Goal: a maximum zone-centre phonon frequency without LO shift of 153.62 cm⁻¹ for SnBiSbTe4 (single layer), within 0.90 cm⁻¹, by adjusting the biaxial strain in its plane. Calculations: PET-OMAD-S, UPET. The only settings available for runs are -1.5, 0, +1.5 and +3 %.

The first run, at +3 %, gives 148.16 cm⁻¹. Since the starting setting was already an extreme one and the result was too low, I could only move in one direction. The next run, with 0 %, gives 159.67 cm⁻¹. A straight line through the last two runs reaches the target at about +1.6 %. The nearest setting available is +1.5 %, which gives 154.25 cm⁻¹. This lies within the tolerance, which ends the search after three runs.